One of 14 crystals that contain selenium with a band gap of 4.084 eV, within a tolerance of 0.080 eV, is sought. The candidates are calculated in turn with HSE06, using VASP 6.6.1. The structures used here had previously been relaxed with PBEsol.

The candidates are listed below together with their mean atomic mass, which is already known.

```
candidate	structure	mean atomic mass (u)
LiGaSeS	P2/c	46.92
TiSeS	I2_12_12_1	52.97
Li2HgSiTeSe3	Cm	75.88
MnFePb4Te2Se4	P3m1	125.89
Mg2Zn2TeSe3	R3m	67.99
MgCd5Se3S3	P3m1	76.62
Cd6Te2SeS3	P3m1	92.07
Hg4SeS3	Cm	122.19
GeSn3Te2Se2	Cm	105.24
Li6SeS2	I4/mmm	20.53
Zn3HgSe4	P-43m	89.08
Sc2Sb2Te5Se	Cm	105.04
ZnWSe4	P-42_1m	94.18
Be2Cd4Se3S3	P3m1	66.73
```

The selection makes use of the observation, from earlier results for crystals that contain selenium, that a higher mean atomic mass is mostly accompanied by a smaller band gap.

1. A value of 0.000 eV results for GeSn3Te2Se2, the first candidate.
2. The value is too low. The next candidate is therefore Li6SeS2, whose mean atomic mass is lower, at 20.53 u, and for which 4.068 eV is obtained.

This crystal is therefore the one that was sought, and the search ends.